The question is which strain along [1-100] under uniaxial stress gives Sr3Ta2O8 (R-3m) a transverse strain of 0.31 %, within 0.05 %. It is answered by calculations with r2SCAN, carried out in VASP. Calculations are available only at the following settings: -2, -1, +1 and +2 %.

At +1 %, the first run yields -0.26 %.

It is known that a crystal that is stretched in one direction usually shrinks across it. With the current value too low, the next run therefore uses -1 % and returns 0.29 %.

The result agrees with the target of 0.31 % within the tolerance, so the search stops here.